# Finding a target longitudinal speed of sound among crystals that contain tantalum

Among 9 crystals that contain tantalum, a longitudinal speed of sound of 4.35 km/s (tolerance 0.10 km/s) is sought. Each candidate is calculated in turn with SevenNet-l3i5 using SevenNet.

The mean nearest-neighbour distance of each candidate is known from previous calculations:

```
candidate  structure  mean nearest-neighbour distance (Å)
TiTaVC3         Imm2                                 2.13
HfTaNbC3        I4mm                                 2.24
LaTaTe2O2       R-3m                                 2.64
Ta2WN3           R32                                 2.20
Ta2NbP3        P-62m                                 2.54
TaTeF2        P4/mmm                                 2.22
TiTaCo6        P-6m2                                 2.50
TiTaC2        P4/mmm                                 2.20
Na2TaNbO6         Pm                                 2.05
```

Among crystals that contain tantalum, a larger mean nearest-neighbour distance mostly goes with a lower longitudinal speed of sound, according to earlier results. The search uses this.

The first candidate is TiTaC2, with a calculated longitudinal speed of sound of 7.47 km/s.

This is too high, so the next candidate has a larger mean nearest-neighbour distance: LaTaTe2O2, with 2.64 Å. It gives 4.31 km/s.

This is the crystal sought, and the search ends.